**Data on Si (R-3): volume per atom versus biaxial strain in the (0001) plane**

Calculations with PBE in VASP 6.6.1 were used to determine at which biaxial strain in the (0001) plane the volume per atom of Si (R-3) comes to 18.59 Å³, within 0.05 Å³. Runs are available at -2, -1, 0, +1 and +2 % and at no other settings, which means the setting in question can only be one of these.

Starting at −2 %, the calculation gives 17.70 Å³. It is known that stretching a crystal usually gives it more volume. With the current value too low, this pointed the search toward 0 %, and the run there gave 18.20 Å³. From a straight line through the last two runs, the target should be reached at about +1.6 %. The next run is therefore made at +2 %, the nearest setting available, and gives 18.74 Å³. A linear estimate from the last two results places the target near +1.4 %. The closest setting available is +1 %, where the value is 18.47 Å³. Here the search stops short of success: the target 18.59 Å³ lies between the results for +1 % and +2 %, with no setting in between, and neither result is within the tolerance. The closer one is +1 %, at 18.47 Å³, and linear interpolation suggests about +1.4 %.